This search looks for the biaxial strain in the (0001) plane that gives TaW3SeS7 (P3m1) a mean nearest-neighbour distance of 2.4548 Å, within 0.0020 Å. All runs use GFN1-xTB in tblite. The available settings are -3, -1.5, 0, +1.5 and +3 %, and no others can be run.

The first result, at 0 %, is 2.4332 Å. So far the result is too low. The physics helps here: stretching a crystal usually moves its atoms apart. Following that, we go to +3 %, which gives 2.4550 Å. That lands within the tolerance, so we are done after two runs. For reference, interpolation between the runs gives about +2.97 % for exactly 2.4548 Å.